To find which of 9 crystals with the rock-salt structure that contain arsenic has a formation energy of −1.539 eV/atom within 0.060 eV/atom, I calculated the formation energy for one candidate at a time with PET-OMat-S in UPET 0.3.1. Earlier calculations give the following mean nearest-neighbour distances for the candidates:

| candidate | mean nearest-neighbour distance (Å) |
|---|---|
| ErAs | 2.8861 |
| YAs | 2.9151 |
| TiAs | 2.5968 |
| BAs | 2.3026 |
| AlAs | 2.6543 |
| MnAs | 2.5798 |
| InAs | 2.8747 |
| ScAs | 2.7456 |
| GaAs | 2.6939 |

For crystals with the rock-salt structure that contain arsenic, previous results suggest that the mean nearest-neighbour distance and the formation energy tend to move in opposite directions. So a candidate with a larger mean nearest-neighbour distance is likely to have a lower formation energy.

For AlAs, the first one tried, the formation energy is −0.190 eV/atom. To bring the value down, the next candidate needs a larger mean nearest-neighbour distance. That is YAs, with 2.9151 Å, which gives −1.559 eV/atom. So this crystal is the one, found after two runs.